Which of 15 crystals that contain titanium has a maximum zone-centre phonon frequency without LO shift of 756.3 cm⁻¹, within 10.0 cm⁻¹? To find out, the maximum zone-centre phonon frequency without LO shift is calculated with rigid-ion Morse in LAMMPS for one candidate at a time.

The following table gives the mean atomic mass, known already, for all candidates.

| candidate | mean atomic mass (u) |
|---|---|
| TiO2 (I4_1/amd) | 26.6 |
| TiO2 (Pbca) | 26.6 |
| SrSc2TiO6 (R32) | 32.1 |
| TiGe2SnO8 (Cmm2) | 36.7 |
| TiSiO4 (C222_1) | 23.3 |
| BaCaTiSnO6 (I-4) | 44.0 |
| TiSiO4 (Pmc2_1) | 23.3 |
| BaSr2Ti3O9 (P-3m1) | 40.0 |
| Zr2TiSiO8 (I-4) | 32.2 |
| ZrTiCo2O6 (R3) | 35.3 |
| TiZnO3 (R-3) | 32.2 |
| MgTiO3 (I4/mcm) | 24.0 |
| ZrTiO4 (P2/c) | 33.8 |
| SrMgTi2O6 (Fm-3m) | 30.4 |
| Nd2TiZnO6 (P4/mmm) | 49.8 |

For crystals that contain titanium, earlier results link a higher mean atomic mass to a lower maximum zone-centre phonon frequency without LO shift in most cases. The choice of the next candidate follows this rule. A first calculation, for TiZnO3, yields a maximum zone-centre phonon frequency without LO shift of 798.8 cm⁻¹. This is too high, so a crystal with a higher mean atomic mass comes next: ZrTiCo2O6, with 35.3 u. It gives 787.9 cm⁻¹. A straight line through the last two results puts the target at a mean atomic mass of about 44.3 u. Of the crystals left, BaCaTiSnO6 comes nearest, at 44.0 u, and gives 846.8 cm⁻¹. The result for BaCaTiSnO6 moved away from the target, against the rule of thumb, so the mean atomic mass is evidently not all that counts. The search therefore continues. With the last value too high, Nd2TiZnO6 is taken next, as its mean atomic mass (49.8 u) is higher. The calculation yields 759.0 cm⁻¹. Since this falls within the tolerance, the search is complete and this crystal is the answer.